## Matching a target surface energy within a set of films with (001) faces that contain gold

Which of 13 films with (001) faces that contain gold has a surface energy of 0.920 J/m², to within 0.020 J/m²? To answer this, candidates are calculated one after another with EAM in LAMMPS 22 Jul 2025.

Values of the mean nearest-neighbour distance from earlier calculations are listed below for all candidates.

```
candidate,crystal structure,film,mean nearest-neighbour distance (Å)
Au(001),fcc,22.4 Å,2.852
Au2Pd(001),I4/mmm,6.0 Å,2.755
AuPt3(001),C2/c,6.9 Å,2.752
Au8Pt(001),I4/mmm,6.1 Å,2.757
Ag3Au(001),Pmmn,10.0 Å,2.814
AgAu6(001),C2/m,6.4 Å,2.719
TiAu4(001),I4/m,7.9 Å,2.816
AuPd(001),P2/m,18.4 Å,2.777
Au4Pd(001),C2/m,12.0 Å,2.761
NiAu(001),C2/m,17.1 Å,2.585
AuPd2(001),Cmcm,9.9 Å,2.741
Cu3Au2(001),C2/m,11.1 Å,2.557
Ta8Au(001),I4/mmm,3.4 Å,2.691
```

The choice of candidates is guided by earlier results for films with (001) faces that contain gold, in which a larger mean nearest-neighbour distance mostly accompanies a lower surface energy. The search begins with AgAu6(001), which gives 1.293 J/m². This is too high, so a crystal with a larger mean nearest-neighbour distance is taken next. The choice is Ag3Au(001), with a mean nearest-neighbour distance of 2.814 Å, and it gives 1.024 J/m². A linear estimate from the two latest results gives a mean nearest-neighbour distance of approximately 2.851 Å. Of the candidates not yet calculated, Au(001) lies nearest at 2.852 Å, and it yields 0.915 J/m². The search among the crystals is therefore complete, with this crystal meeting the target of 0.920 J/m².